## Which of the crystals of two elements has the wanted band gap

Task: among 14 crystals of two elements, find one with a band gap of 8.13 eV, within 0.30 eV. Each candidate is calculated in turn with G0W0@PBE in VASP. The geometries used here were relaxed with another method, r2SCAN+D3(BJ). The candidates and their known mean atomic mass are listed here.

```
candidate,mean atomic mass (u)
GaS (P-6m2),50.9
ZrBr4 (P2/c),82.2
ZrSe2 (CdI2 type),83.1
InSe (P6_3/mmc),96.9
BeCl2 (Ibam),26.6
AlCl3 (R-3),33.3
AlSe (C2/m),53.0
TiCl4 (P2/c),37.9
ZrSe2 (P4_2/nmc),83.1
HgI (I4/mmm),163.7
PBr3 (P6_3),67.7
InSe (C2/m),96.9
CuI (P-3m1),95.2
AuBr (P4_2/ncm),138.4
```

Earlier results for crystals of two elements help here. In these, the band gap is mostly smaller when the mean atomic mass is higher. Start with BeCl2. The result is 9.24 eV. This is too high, so we need a higher mean atomic mass. GaS has 50.9 u. Its result is 2.49 eV. Linear estimate for the mean atomic mass: about 30.6 u. Nearest remaining candidate: AlCl3, with 33.3 u. Result: 8.15 eV. This crystal fits. The search stops here.